### Screening crystals of space group P4/nmm for a target formation energy

Using PBE+D3(BJ) in CP2K, the formation energy is calculated for candidates from 12 crystals of space group P4/nmm in turn until one lies within 0.080 eV/atom of -1.686 eV/atom.

The following values of the mean nearest-neighbour distance come from earlier calculations on the candidates.

```
candidate  mean nearest-neighbour distance (Å)
NaLaSO                                  2.5508
InBi                                    3.1645
ZnSe                                    2.5243
LaAgSO                                  2.5244
NaZnAs                                  2.7101
NaAlGa                                  2.7995
InAs                                    2.8053
InSb                                    3.0292
LaBiSe2O                                2.6160
CsAgCl2                                 2.8095
NaMgAs                                  2.7674
NaAlSi                                  2.7116
```

For crystals of space group P4/nmm, earlier results link a larger mean nearest-neighbour distance with a higher formation energy in most cases. Candidates are picked on that basis.

1. For the first candidate, LaAgSO, the formation energy comes out as -2.077 eV/atom.
2. Below target. Next is LaBiSe2O, chosen for its larger mean nearest-neighbour distance (2.6160 Å), with the result -1.718 eV/atom.

This is within the tolerance. The search ends after two runs with this crystal.